We want a volume per atom of 14.02 Å³ for Al3Ni (Pmmm), within 0.01 Å³. The setting to change is the biaxial strain in the (001) plane. All runs are EAM calculations in LAMMPS. The choice is limited to -1.6, -0.8, 0, +0.8 and +1.6 %. A run at a setting in between is not possible.

We start at 0 %. The result is 13.87 Å³. So far the result is too low. Because stretching a crystal usually gives it more volume, the next setting is +0.8 %. It gives 13.93 Å³. A linear estimate puts the target at about +2.00 %. We choose the nearest setting, +1.6 %. The run gives 14.02 Å³. That is within the tolerance, so the search stops here.